The aim is to find the biaxial strain in the (0001) plane at which YBe2N2Cl (P-6m2) reaches an effective electron mass of 0.963 mₑ, to within 0.006 mₑ. We use LDA calculations, run in Elk. The crystal structures used here had been relaxed beforehand with PBE. The settings we can compute are limited to -1.6, -0.8, 0, +0.8 and +1.6 %.

The starting point is +1.6 %, with a result of 1.081 mₑ.

A first run at the outermost setting gave a value that was too high. The only way to go from there is toward the other end, so we tried 0 % next and got 1.045 mₑ.

The last step went the right way but not far enough, so we go further, to −0.8 %. That gives 0.983 mₑ.

We are getting closer but have not reached the target yet, so we continue to −1.6 %, which gives 0.966 mₑ.

That is within the tolerance, so the search stops here.